This section searches for the biaxial strain in the (0001) plane that brings the in-plane stress of W2SeS3 (P3m1) to 1.584 GPa, to within 0.300 GPa, using PET-OMAD-S+D3(BJ) calculations in UPET. Calculations can be run only at the settings -1, -0.5, +0.5 and +1 %, so the answer has to be taken from among these values.

At +1 %, the first run yields 2.969 GPa. Here the value is too high, and more stretching needs more tensile stress. This points to +0.5 % as the next setting, which yields 1.510 GPa. The result lies within the tolerance, and the search stops here. Between the runs, the value would equal 1.584 GPa at roughly +0.525 %.